A target Fermi velocity of 4.65 ×10⁵ m/s, with a tolerance of 0.02 ×10⁵ m/s, is set for Cu2AsCl (P3m1). The required pressure is located by calculations with PBEsol in FLEUR MaX-R8.1. Before these calculations, the structures were relaxed with r2SCAN. Calculations can be carried out at 0, 1.5, 3 and 4.5 GPa and at no other settings.

The search is started at 3 GPa, where 4.81 ×10⁵ m/s is obtained. A second run at 4.5 GPa is needed, because the first value is too high and one run gives no direction. It yields 4.96 ×10⁵ m/s. The last two runs, joined by a straight line, point to about 1.4 GPa. The nearest setting that can be used is 1.5 GPa, where 4.66 ×10⁵ m/s is found. The result is close enough to 4.65 ×10⁵ m/s, so the search is ended. In total, three runs were made.